Goal: find the pressure at which the lattice parameter a of SiGe (zinc blende) reaches 5.469 Å, within 0.004 Å. We run CHGNet 0.3.0+D3(BJ) calculations in the chgnet package. We can run the calculations only at 0, 2, 4 and 6 GPa.

We start at 0 GPa and get 5.538 Å. The current value is too high. Because pressure usually shortens the lattice parameters, the search continues with 4 GPa and gets 5.467 Å.

The result falls within the tolerance, and the search ends. Between the runs, interpolation places exactly 5.469 Å at roughly 3.89 GPa.